**Selecting from crystals that contain lead by Debye temperature**

We searched 15 crystals that contain lead for one with a Debye temperature of 529.2 K, within 20.0 K. Each candidate was calculated in turn with PBEsol in Quantum ESPRESSO 7.5.

The mean atomic mass of each candidate is known and given in the table.

```
candidate                  mean atomic mass (u)
BaPb3Se4 (Pm-3m)                          134.4
TiSiPb2O6 (Fm-3m)                          58.6
Si2SnPbO8 (Cmmm)                           42.5
PbZrO3 (cubic perovskite)                  69.3
Pb2SbF (P4/mmm)                           138.8
YPb3S4 (Pm-3m)                            104.8
HfNiPb (half-Heusler)                     148.1
Mg3PbS4 (Pm-3m)                            51.0
TaAlPb2O6 (P4/mmm)                         71.8
BaPbF4 (P4/mmm)                            70.1
CaGe2PbO6 (Fm-3m)                          48.9
PbS (rock salt)                           119.6
Sc3GaPb (Pm-3m)                            82.4
SrPb3Te4 (Pm-3m)                          152.5
Sc3PbSe4 (Pm-3m)                           82.2
```

We guided the choice by a trend seen in earlier results for crystals that contain lead. Those with a higher mean atomic mass mostly show a lower Debye temperature.

1. The first calculation, for Sc3PbSe4, gives 289.7 K.
2. To raise the result, we chose CaGe2PbO6, whose mean atomic mass is lower (48.9 u). This gives 596.2 K.
3. A straight line through the last two results puts the target at a mean atomic mass of about 56.2 u. Of the remaining candidates, TiSiPb2O6 comes nearest (58.6 u). It gives 526.7 K.

The result lies within the tolerance. This crystal is the one sought for a target of 529.2 K, found after three runs.